We calculate the minimum direct gap of 11 crystals of space group P3m1 one by one with PBE in GPAW until one reaches 0.93 eV within 0.05 eV.

The following table collects the formation energy of the candidates from earlier calculations.

```
candidate	formation energy (eV/atom)
Zn3Hg3Pb2S8	-0.4107
SnPb2Se2S	-0.5059
Na2CuBr2Cl	-1.1762
MgZn5Sn2Te8	-0.3831
Al2InSbAs2	-0.2931
AlIn2As2P	-0.3154
Zn4SiGeO8	-1.6331
B4Sb2AsP	0.1917
Mg2Cd2TeSe3	-0.8487
Zn5CdSe2S4	-0.7428
Cu2BrCl	-0.3597
```

Among crystals of space group P3m1, a higher formation energy mostly goes with a smaller minimum direct gap, according to earlier results. The search uses this to pick candidates.

1. We start with Zn3Hg3Pb2S8, which gives 0.18 eV.
2. The last value lies below the target, so the next candidate needs a lower formation energy. We choose Na2CuBr2Cl (-1.1762 eV/atom), which gives 1.38 eV.
3. By linear estimate from the last two results, the target lies near a formation energy of -0.8891 eV/atom. The closest remaining candidate, Mg2Cd2TeSe3 at -0.8487 eV/atom, gives 0.93 eV.

This is the crystal in question, and the search ends after three runs.